**A chosen band gap sought among crystals of space group P-43m that contain oxygen**

The question was which of 13 crystals of space group P-43m that contain oxygen has a band gap of 3.4 eV, within 0.1 eV. The band gap was calculated with PBE in Quantum ESPRESSO, for one candidate at a time. From earlier calculations, the following values of volume per atom are available for the candidates:

| candidate | volume per atom (Å³) |
|---|---|
| MgCd3O4 | 15.69 |
| Zn3CdO4 | 13.37 |
| Cu4SO | 16.34 |
| MgCu3O4 | 11.85 |
| KLi7O4 | 10.23 |
| Hf3TiO8 | 10.96 |
| Li7AgO4 | 9.58 |
| Zn4S3O | 17.93 |
| Zr3TiO8 | 11.11 |
| Mg3ZnO4 | 12.24 |
| Zn4SO3 | 13.98 |
| Li4SO | 17.32 |
| NaLi7O4 | 9.12 |

The candidates were chosen with the help of earlier results for crystals of space group P-43m that contain oxygen, in which a larger volume per atom mostly goes together with a smaller band gap.

1. The first candidate taken was Zn4S3O, and its band gap came out as 1.1 eV.
2. To bring the result up, Zn3CdO4 was taken next, as its volume per atom of 13.37 Å³ is smaller. It gave 0.3 eV.
3. Against the rule of thumb, Zn3CdO4 took the result further from the target. Evidently the volume per atom is not the only thing that matters, and the search went on. To bring the result up, NaLi7O4 was taken next, as its volume per atom of 9.12 Å³ is smaller. It gave 4.4 eV.
4. The last two results, joined by a straight line, reach the target at a volume per atom of about 10.16 Å³. The candidate nearest to this, KLi7O4 (10.23 Å³), gave 3.9 eV.
5. From a straight line through the last two results, a volume per atom of about 11.34 Å³ would be needed. Zr3TiO8, with 11.11 Å³, is the closest of those left and gave 3.4 eV.

This lies within the tolerance, and the search was stopped after five runs, with this crystal as the result.